Among 13 films with (010) faces that contain germanium, we are looking for one whose density of states near the Fermi level is 0.666 states/eV per atom, to within 0.040 states/eV per atom. Each candidate is calculated in turn with PBE in VASP.

For each candidate, the mean nearest-neighbour distance is already known from earlier calculations. The values are collected in the following table.

| candidate | crystal structure | film | mean nearest-neighbour distance (Å) |
|---|---|---|---|
| Ti2Pt2Si3Ge(010) | – | 9 Å, Ge at the surface | 2.44 |
| ZrTiGe2(010) | Amm2 | 3.9 Å | 2.69 |
| NiPdGe(010) | Amm2 | 22.2 Å | 2.41 |
| NiPdGe2(010) | P2_1/m | 7.1 Å | 2.38 |
| Cu2GeSe3(010) | Imm2 | 5.9 Å | 2.37 |
| Ce2Al2SiGe(010) | Imm2 | 4.2 Å | 2.65 |
| TiMoGe2(010) | P-6m2 | 6.1 Å | 2.54 |
| Si2GeSnC2(010) | Cm | 5.2 Å | 1.99 |
| CoNiGe2(010) | Pmc2_1 | 11.9 Å | 2.33 |
| Ni2Pd2Si2GeSn(010) | – | 12 Å, Sn at the surface | 2.41 |
| NiPdSiGe(010) | – | 12 Å, Ge at the surface | 2.38 |
| CoNi2Ge3(010) | – | 10 Å, Co at the surface | 2.38 |
| HfTiGe2(010) | Amm2 | 3.8 Å | 2.67 |

For films with (010) faces that contain germanium, earlier results point to a simple trend: the mean nearest-neighbour distance and the density of states near the Fermi level tend to rise together, so a larger mean nearest-neighbour distance mostly means a higher density of states near the Fermi level. That trend guides our choice. The search opens with HfTiGe2(010), whose calculated density of states near the Fermi level is 1.204 states/eV per atom. That is too high, so next we take a crystal with a smaller mean nearest-neighbour distance: Ti2Pt2Si3Ge(010), whose mean nearest-neighbour distance is 2.44 Å. It gives 0.606 states/eV per atom. The value lies below the target, so we turn to TiMoGe2(010), whose mean nearest-neighbour distance of 2.54 Å is larger. It comes out at 0.969 states/eV per atom. After three runs, we have to stop here. The results and the search rule point to a mean nearest-neighbour distance somewhere from 2.44 Å to 2.54 Å, and no candidate we have not yet tried lies in that window. The nearest we came was Ti2Pt2Si3Ge(010)'s value of 0.606 states/eV per atom.